Calculations with Quantum ESPRESSO at the PBEsol level were used to find the strain along [001] under uniaxial stress for which the birefringence of AlP (zinc blende) lies within 0.0030 of -0.0196. I could run the calculations only at the following settings: -1.5, 0, +1.5 and +3 %.

The starting point was 0 %, where the value came out as 0.0000. Too high a value and no indication of direction led to a second run, at +1.5 %, which yielded 0.0190. From a straight line through the previous two runs, I estimated about -1.5 %. The nearest setting available was -1.5 %, where the value came out as -0.0191. With this value inside the tolerance, I ended the search, having made three runs.